LDA calculations in SIESTA are used to find the share of Pd replaced by Ni at which the density of states near the Fermi level of CuPd2Sn (Pmmm) equals 0.50 states/eV per atom to within 0.01 states/eV per atom. All calculations start from structures previously relaxed with r2SCAN. Runs are available at 0, 25, 62.5, 87.5 and 100 % and at no other settings.

At 62.5 %, the starting point, the calculation yields 0.55 states/eV per atom. Since the result is above the target and one run gives no direction, we add a run at 25 %, which yields 0.50 states/eV per atom. This is within the tolerance, so the search is complete.